## Search of crystals that contain oxygen for a given mean nearest-neighbour distance

This search looks for a crystal among 12 crystals that contain oxygen whose mean nearest-neighbour distance comes to 1.7964 Å, to within 0.0200 Å. Each is calculated in turn with SevenNet-l3i5 in SevenNet.

Known mean atomic mass for each candidate:

| candidate | mean atomic mass (u) |
|---|---|
| La3LuO6 (P3m1) | 69 |
| AlIrO4 (I4_1md) | 47 |
| HfGe2SnO8 (P2) | 48 |
| Sr3Fe2CoO6 (P4/mmm) | 44 |
| LaSc2BO6 (R32) | 34 |
| TiSiO4 (F-43m) | 23 |
| Y2ZrHfO7 (Imma) | 51 |
| Y2Zr2O7 (Fd-3m) | 43 |
| TiSO5 (Pnma) | 23 |
| NaSbO3 (cubic perovskite) | 39 |
| Ca2LaRuO6 (R-3) | 42 |
| Zr2HfSn3O9 (Cmmm) | 57 |

Guide for the selection: in earlier results for crystals that contain oxygen, mean atomic masses and mean nearest-neighbour distances mostly rise together.

Run 1, Sr3Fe2CoO6: 2.1823 Å.

This is too high, so a crystal with a lower mean atomic mass comes next: TiSiO4, whose mean atomic mass is 23 u. It gives 1.6636 Å.

This lies below the target. A crystal with a higher mean atomic mass is tried next: LaSc2BO6, at 34 u. The result is 1.8003 Å.

This crystal is the one the search was looking for.